The question is which biaxial strain in the (0001) plane gives MnS (R-3m) a volume per atom of 16.091 Å³, allowing 0.060 Å³. It is settled by PET-OMat-S calculations in UPET. Calculations are available only at the following settings: 0, +1.2, +2.4 and +3.6 %.

The search begins at 0 %, with a result of 15.378 Å³.
Given that stretching a crystal usually gives it more volume, and that the present result is too low, the search continues with +2.4 %. The value there is 16.088 Å³.
With that, the result lies within the tolerance, and the search stops after two runs.